**Locating a crystal with a given shear modulus among crystals of space group P3m1**

The task is to find, among 12 crystals of space group P3m1, a crystal whose shear modulus is 87.31 GPa to within 3.00 GPa. Candidates are computed one by one with PET-OMAD-S in UPET.

The formation energy of each candidate is known from earlier calculations and is listed below.

```
candidate    formation energy (eV/atom)
Cu3Au3Sn5Bi                       −0.11
ZrHf3Al2C2                        −0.73
Ga3InB2P6                         −0.10
ScGa3In2N6                        −0.54
TiWC                              −0.54
HgSnAsN                            0.44
TiTa2MoC2                         −0.58
Al6Cu3Ir                          −0.38
GeSn2Se2S                         −0.37
ZnBeHgTe3                         −0.24
TaNbC2                            −0.66
Al2Ga4P3N3                        −0.48
```

Among crystals of space group P3m1, a higher formation energy has mostly gone together with a lower shear modulus in earlier results, and we use this to choose.

1. The first candidate is Al6Cu3Ir, with a shear modulus of 64.63 GPa.
2. The value is below the target, so we turn to a crystal with a lower formation energy. For TiTa2MoC2, at −0.58 eV/atom, the result is 87.40 GPa.

The search is therefore over: this crystal meets the requirement.